The search covers 12 crystals that contain molybdenum. The goal is a formation energy within 0.1000 eV/atom of −1.3991 eV/atom, computed with PBEsol in Quantum ESPRESSO for one candidate after another. Earlier calculations give the mean nearest-neighbour distance of each candidate:

| candidate | structure | mean nearest-neighbour distance (Å) |
|---|---|---|
| TiMoN2 | P-3m1 | 2.1290 |
| Ta4MoC5 | R-3m | 2.2048 |
| W2Mo | CdI2 type | 2.7220 |
| WMoC | I-4m2 | 2.0685 |
| TaMoN2 | P-6m2 | 2.1893 |
| Re5Mo3 | P4/mmm | 2.6813 |
| Nb5Mo3 | R32 | 2.6315 |
| MoB | WC type | 2.2571 |
| Sr2FeMoO6 | Fm-3m | 2.1032 |
| NbMo3 | R-3m | 2.7345 |
| MoSb | WC type | 2.7102 |
| Ca2WMoO8 | I-4 | 1.8938 |

The choice follows a trend from earlier results for crystals that contain molybdenum: where the mean nearest-neighbour distance is larger, the formation energy is mostly higher as well. The first candidate is Nb5Mo3, with a formation energy of 0.0992 eV/atom. Since the value exceeds the target, we pick TaMoN2, with a smaller mean nearest-neighbour distance of 2.1893 Å. Its result is −0.9059 eV/atom. By a linear estimate, the target corresponds to a mean nearest-neighbour distance of about 1.9723 Å. The next candidate is Ca2WMoO8, nearest at 1.8938 Å, which gives −2.6532 eV/atom. Drawing a straight line through the last two points gives a mean nearest-neighbour distance of about 2.1059 Å for the target. Sr2FeMoO6, with 2.1032 Å, is the nearest remaining candidate and gives −2.4080 eV/atom. To raise the value, the next choice has a larger mean nearest-neighbour distance: TiMoN2, with 2.1290 Å, giving −1.2041 eV/atom. The search is complete without a hit. Its guiding rule, applied to the results, places the mean nearest-neighbour distance of the wanted crystal between 2.1032 Å and 2.1290 Å. All untried candidates fall outside this window. The closest value, −1.2041 eV/atom, was found for TiMoN2.